For Se (P3_121), we search for the biaxial strain in the (0001) plane that gives a mean nearest-neighbour distance of 2.454 Å within 0.001 Å. The calculations use rVV10 in the unnamed plane-wave code. Calculations are possible at 0, +1, +2 and +3 % and at no intermediate or further settings.

The search begins at +2 %, where the result is 2.458 Å. To find the direction from a value that is too high, we add a run at +3 %, which yields 2.454 Å. With this value inside the tolerance, no further run is needed.